For TiO2 (I4_1/amd), we look for the strain along [001] under uniaxial stress that brings the maximum zone-centre phonon frequency without LO shift to 610.1 cm⁻¹, allowing a tolerance of 1.0 cm⁻¹. Each run is a PET-MAD-S 1.6 calculation in UPET. Keep in mind that runs are possible at -2.4, -1.2, 0, +1.2 and +2.4 % and at no other settings.

Our starting point is 0 %. There the result is 603.3 cm⁻¹. Since the result is too low and one run does not show which way to move, a second run follows at -2.4 %. It yields 587.9 cm⁻¹. A straight line through the last two runs reaches the target at about +1.1 %. The nearest setting available is +1.2 %, which gives 610.2 cm⁻¹. Since this falls within the tolerance, the search ends after three runs.